**Biaxial strain in the (100) plane required for a given band gap of In2SiGeO7 (Cm)**

At which biaxial strain in the (100) plane does the band gap of In2SiGeO7 (Cm) come to 2.205 eV, within 0.006 eV? Calculations with PBEsol+D3(BJ), performed in VASP 6.6.1, are used to answer this. All crystal structures had been relaxed with PBE before the present calculations were made. Only the following settings can be evaluated: -1.5, -0.75, 0, +0.75 and +1.5 %.

The search begins at 0 %, which gives 2.171 eV.

This is below the target. As a single run does not show in which direction to move, a second run is made at +0.75 %. It gives 2.116 eV.

From a straight line through the previous two points, the target should be reached at roughly -0.46 %. The next run, at -0.75 %, gives 2.204 eV.

This is within the tolerance of the target, and the search ends.